Target density of states near the Fermi level of GaInBi2 (R3m): determination of the share of Bi replaced by Se

The share of Bi replaced by Se is sought at which GaInBi2 (R3m) has a density of states near the Fermi level of 0.216 states/eV per atom within 0.005 states/eV per atom. Each run is an LDA calculation in VASP 6.6.1. Runs can be performed at 0, 7.14, 12.5 and 25 % and at no other setting.

The first run, at 25 %, gives 0.243 states/eV per atom. With the first run at an extreme setting giving too high a value, the search can continue on one side only. It continues with 12.5 %, which gives 0.217 states/eV per atom. The result is within the tolerance, so the search stops here, after two runs.